For FeCo (Amm2), which biaxial strain in the (100) plane gives a density of 8.128 g/cm³, within 0.030 g/cm³? We answer this with calculations in LAMMPS, using EAM. The choice of settings is limited to -2.4, -1.2, 0, +1.2 and +2.4 %, and no further values can be calculated.

We begin at -2.4 %, which gives 8.663 g/cm³.
The current value is too high. It is known that stretching a crystal usually lowers its density, so the appropriate next step is -1.2 %, for which the value is 8.523 g/cm³.
From the last two runs, a linear estimate places the target near +2.2 %. The run at +2.4 %, the nearest available, yields 8.144 g/cm³.
That is close enough to the target to count, and the search ends here.